Aim: find the pressure at which the density of Si3N4 (P6_3/m) reaches 3.353 g/cm³, within 0.009 g/cm³. Calculations with PBEsol in Quantum ESPRESSO 7.5 answer this. Only the settings 0, 5, 10 and 15 GPa can be computed.

Start at 0 GPa. The run gives 3.176 g/cm³.

The value is too low. We know that pressure raises the density. So we move to 5 GPa. The result is 3.240 g/cm³.

A linear estimate from the last two runs gives about 13.8 GPa. The run is made at 15 GPa, the nearest setting. Result: 3.358 g/cm³.

The target 3.353 g/cm³ is met within the tolerance. The search ends here.